**The thickness of a film with (101) faces that gives ZnGa2S4 (I-42m) a chosen band gap**

At which thickness of a film with (101) faces does the band gap of ZnGa2S4 (I-42m) reach 2.084 eV? A deviation of 0.010 eV is allowed. The runs use PBEsol in GPAW. The settings at which a calculation may be performed are restricted to 4.6, 9.3, 13.9 and 18.6 Å.

The first run is at 4.6 Å. It gives 2.118 eV.

The first run used a setting at one end of the range. Its result was too high. Only settings on one side remain. The next run uses 13.9 Å. It gives 1.962 eV.

The results at 4.6 Å and 13.9 Å bracket the target. A run at 9.3 Å lies in between. It gives 2.079 eV.

The target is met within the tolerance. That ends the search after three runs.